Which of 9 crystals of space group Pm has a longitudinal speed of sound of 5.8 km/s, within 0.1 km/s? The longitudinal speed of sound is calculated with SevenNet-l3i5 in SevenNet, one candidate at a time. The mean atomic mass of each candidate is already known and is listed below:

```
candidate	mean atomic mass (u)
V2NiPt5Si8	85
Ga4In2Sb3As2P	88
In6SbAs3P2	91
W2Si3Ge	87
TiNiMo2Ge8	73
MgZn5Cd2O8	44
Ta2NbAs2P	106
Al5GaSb5As	74
ZrSi3Ge2C2	43
```

For crystals of space group Pm, the mean atomic mass and the longitudinal speed of sound mostly move in opposite directions in earlier results, with a higher mean atomic mass going with a lower longitudinal speed of sound. The choice below follows this.

Starting with Ta2NbAs2P, the result is 4.4 km/s. Too low. A lower mean atomic mass is needed, so Al5GaSb5As (74 u) is next, giving 4.1 km/s. Against the rule of thumb, Al5GaSb5As takes the result further from the target. Clearly mean atomic mass is not the only factor, and the search continues. With the value below the target, ZrSi3Ge2C2 is chosen for its lower mean atomic mass of 43 u. It yields 5.9 km/s. That is within the tolerance, so this crystal is the answer, found after three runs.